Finding the biaxial strain in the (0001) plane that gives MgCO3 (R-3c) a chosen mean nearest-neighbour distance

For MgCO3 (R-3c), the aim is a mean nearest-neighbour distance of 1.469 Å, within 0.001 Å. The biaxial strain in the (0001) plane is varied, and each setting is calculated with PBE+D4 in CP2K. Calculations are available only at -1, -0.5, 0, +0.5 and +1 %.

A first run at 0 % gives 1.467 Å. The value so far is too low. It is known that stretching a crystal usually moves its atoms apart. The next run therefore uses +1 %, which gives 1.471 Å. The last two runs define a straight line that meets the target at roughly +0.50 %. The setting +0.5 % lies closest to this. It gives 1.469 Å. This result is within the tolerance. No further run is needed.